## Finding the biaxial strain in the (001) plane that gives MoO3 (P2_1/c) a desired minimum direct gap

This section seeks the biaxial strain in the (001) plane at which MoO3 (P2_1/c) attains a minimum direct gap of 1.99 eV, to within 0.01 eV, using r2SCAN as implemented in the unnamed plane-wave code. Calculations are available only at -1, -0.5, 0 and +0.5 %, so the answer can be given only in terms of these settings.

The search begins at -1 %, where the calculation yields 2.06 eV. The opening run used a setting at the limit of the range, and its value turned out to be too high. This left only one side of the range open, so the search moved on to 0 %, where the value was 1.96 eV.

The last two runs, joined by a straight line, suggest that the target lies at about -0.30 %. The next run therefore uses -0.5 %, the nearest setting available, and gives 2.01 eV. Since the target of 1.99 eV falls between the results at -0.5 % and 0 %, two adjacent settings, and neither is within the tolerance, the search concludes without a match. The nearer of the two is -0.5 %, which gave 2.01 eV, and a linear interpolation suggests that the target would be reached near -0.30 %.